## Memo: share of As replaced by Sb needed to reach a target Debye temperature for InAs (zinc blende)

This memo reports a search for the share of As replaced by Sb at which InAs (zinc blende) has a Debye temperature of 210.46 K, to within 3.00 K. All runs use PET-OMat-S in UPET 0.3.1. Runs are available only at 0, 25, 50, 75 and 100 %.

First, at 50 %: 205.51 K.

Since the value is too low and the direction is not yet known, a second run was made at 75 %. It gives 189.90 K.

Going the other way, a run at 0 % gives 237.53 K.

The runs at 0 % and 50 % fall on either side of the target. At 25 %, in between, the value is 218.58 K.

Between 25 % and 50 %, which are adjacent settings, the results straddle the target of 210.46 K. Neither falls within tolerance, so the search stops with no setting found. 50 % comes closest with 205.51 K, and a straight line between the two results gives roughly 41 %.